## Determination of the biaxial strain in the (001) plane at which LaSb (rock salt) attains a given volume per atom

The question to be answered is at which biaxial strain in the (001) plane the volume per atom of LaSb (rock salt) reaches 33.54 Å³, within 0.05 Å³. It is answered by calculations with revPBE+D3(BJ)-ATM in the unnamed code. The settings at which a calculation may be performed are restricted to 0, +0.5, +1 and +1.5 %.

First, the calculation is carried out at +0.5 %. The result is 33.85 Å³. It is known that stretching a crystal usually gives it more volume. With the current value too high, the setting is therefore moved to 0 %, and 33.53 Å³ is obtained. This value is accepted, as it lies within the tolerance of the target. From interpolation between the runs, the setting for exactly 33.54 Å³ is estimated to be about +0.016 %.